HgRuP2 (R3m): the pressure that gives a chosen lattice parameter c

For HgRuP2 (R3m), the pressure is sought at which the lattice parameter c equals 19.7119 Å to within 0.0300 Å. The runs use SevenNet-l3i5 in SevenNet 0.13.0. Calculations can be done at 0, 1.5, 3 and 6 GPa and at no other setting.

At 0 GPa, the first run gives 20.1423 Å. It is known that pressure usually shortens the lattice parameters. With the current value too high, the search continues at 3 GPa, which yields 19.7045 Å. The result lies close enough to 19.7119 Å, so the search stops after two runs.